Calculations with r2SCAN in VASP are used to determine the biaxial strain in its plane at which the minimum direct gap of Bi2Te2Se (single layer) equals 1.404 eV, within 0.002 eV. Runs can be performed at -0.75, 0, +0.75 and +1.5 %, and at no other setting.

The search starts at −0.75 %, with a result of 1.495 eV. The first run used the extreme setting at one end of the available range, and its value was already too high. Only settings on one side of it could therefore bring the value down, and the next run used +0.75 %, which gave 1.408 eV. Moving further in the same direction, the next run at +1.5 % gives 1.398 eV, since the last step was not sufficient. The target of 1.404 eV falls between the results for +0.75 % and +1.5 %, which are neighbouring settings. Both results miss it by more than the tolerance. The nearest is +0.75 %, which gives 1.408 eV. On a straight line between the two, the target corresponds to roughly +1.05 %.